Search over biaxial strain in the (110) plane for a given mean nearest-neighbour distance of LiCu3 (I4/mmm)

The question addressed here is which biaxial strain in the (110) plane gives LiCu3 (I4/mmm) a mean nearest-neighbour distance of 2.5423 Å, to within 0.0020 Å. Runs are carried out with PBE in GPAW. The available runs are restricted to -1.5, -1, -0.5 and 0 %.

At 0 %, the starting point, the result is 2.5803 Å. It is known that stretching a crystal usually moves its atoms apart. With the present value too high, the search therefore moves to -1 %, which returns 2.5545 Å. A straight line through the last two runs reaches the target at about -1.47 %. The nearest available setting is -1.5 %, which gives 2.5416 Å. The target is reached to within tolerance, and the search ends.